The target is a longitudinal speed of sound of 5.456 km/s, within 0.100 km/s. There are 12 crystals of two elements to choose from. Each is calculated in turn with PET-OMAD-S in UPET.

The volume per atom of every candidate is known from earlier calculations. We list them below.

```
candidate,volume per atom (Å³)
NaSb2 (cubic Laves),29.20
Ge11Sn3 (Cm),25.17
W2C (Pnnm),12.30
Pt2Ge (I4/mmm),16.41
SrMg (CsCl type),35.08
CaSi2 (I4_1/amd),19.95
Nb2O5 (Pmmn),13.94
Ti3Mo4 (C2/m),15.43
InP (zinc blende),25.42
WC (WC type),10.32
CsAu (CsCl type),35.97
W5Mo4 (P-3m1),15.53
```

Earlier results for crystals of two elements show a trend. Those with a larger volume per atom mostly have a lower longitudinal speed of sound. We use this to guide the choice.

The first candidate is CsAu. Its longitudinal speed of sound comes out at 1.860 km/s. The result is below the target. The next choice is Ti3Mo4, with a smaller volume per atom of 15.43 Å³. It gives 5.436 km/s. The value fits the target within the tolerance. The search ends after two runs.